Determination of the biaxial strain in the (001) plane at which ZrHfVN3 (Imm2) attains a specified net spin moment per atom

At what biaxial strain in the (001) plane does the net spin moment per atom of ZrHfVN3 (Imm2) reach 0.171 μB, within 0.005 μB? Calculations with PBEsol in Quantum ESPRESSO 7.5 are used to answer this. Results can be obtained at -2, -1, 0, +1 and +2 % and at no other setting.

A first run at 0 % gives 0.191 μB. The result lies above the target. To learn which way to go, a second calculation is made at +2 %, giving 0.219 μB.

A linear estimate from the last two results places the target near −1.4 %. The closest setting that can be used is −1 %, which yields 0.170 μB. That result lies within the tolerance, and the search is complete.